Calculations with r2SCAN in the unnamed plane-wave code are used to determine the strain along [0001] under uniaxial stress at which CdS (wurtzite) has a lattice thermal conductivity at 300 K of 14.09 W/(m K), to within 0.05 W/(m K). It should be kept in mind that the calculations were restricted to -2, -1, 0, +1 and +2 %.

At 0 %, the initial run returns 14.77 W/(m K). As the result is too high and the direction of change is not yet known, a second calculation at -1 % follows, giving 14.47 W/(m K). A linear estimate from the last two results places the target near -2.3 %. We therefore run at -2 %, the closest available setting, and obtain 14.08 W/(m K). With the result now inside the tolerance, the search ends. It required three runs in all.

All runs mentioned in this section appear in the table below, listed chronologically.

\begin{tabular}{lr}
\hline
strain (\%) & lattice thermal conductivity at 300 K (W/(m K)) \\
\hline
0 & 14.77 \\
-1 & 14.47 \\
-2 & 14.08 \\
\hline
\end{tabular}